Search among crystals that contain strontium for a target effective hole mass

Which of 9 crystals that contain strontium has an effective hole mass of 1.42 mₑ, within 0.05 mₑ? The effective hole mass is calculated with PBEsol in VASP, one candidate at a time. Values of the minimum direct gap, taken from earlier calculations, are listed for all candidates.

| candidate | structure | minimum direct gap (eV) |
|---|---|---|
| SrSeO3 | P2_1/m | 3.6 |
| SrTiAl2O6 | P4/mmm | 0.9 |
| Sr3HfTi2O9 | Cmmm | 2.5 |
| Sr2TiPbO6 | P4mm | 1.4 |
| Sr4SeS3 | Pm-3m | 2.2 |
| Sr3PbO4 | Pm-3m | 1.5 |
| SrSc2ZrO6 | R32 | 3.1 |
| Sr3HfGeO7 | I4mm | 3.2 |
| SrPbSe2 | R-3m | 1.4 |

Among crystals that contain strontium, those with a larger minimum direct gap have mostly had a larger effective hole mass in earlier results, and the search uses this. For SrSeO3, the first candidate, the effective hole mass is 1.87 mₑ. This is too high, so the next candidate has a smaller minimum direct gap: SrSc2ZrO6, with 3.1 eV. It gives 0.84 mₑ. Following a linear estimate, the target should lie at a minimum direct gap of about 3.4 eV. No remaining crystal is closer to this than Sr3HfGeO7, at 3.2 eV. Its result is 1.45 mₑ. The result is within the tolerance. This crystal is the one sought, found after three runs.